Finding among crystals that contain oxygen a crystal with a target band gap

Using PBE in ABINIT 10.8.3, we calculated the band gap of one candidate at a time, looking among 8 crystals that contain oxygen for a value of 6.66 eV within 0.06 eV. We took the crystal structures as previously relaxed with PBEsol. We already had the mean atomic mass for all candidates, as shown in the table.

| candidate | mean atomic mass (u) |
|---|---|
| Sr2CaMoO6 (Fm-3m) | 41 |
| ZrHfTi2O8 (Pm) | 41 |
| TiSi2GeN4O2 (P1) | 26 |
| In2SiGeO7 (Cm) | 40 |
| CO2 (P4_12_12) | 15 |
| HfSi3O8 (C2/m) | 33 |
| SrTiO3 (I4/mcm) | 37 |
| NaLiBi2O6 (R3) | 54 |

The choice was guided by earlier results for crystals that contain oxygen: among them, a higher mean atomic mass mostly came with a smaller band gap.

The first candidate was TiSi2GeN4O2, whose band gap came out as 2.70 eV. Since the value was below the target, the search moved to a lower mean atomic mass with CO2, at 15 u, which gave 6.70 eV. This crystal met the target within the tolerance, and the search ended after two runs.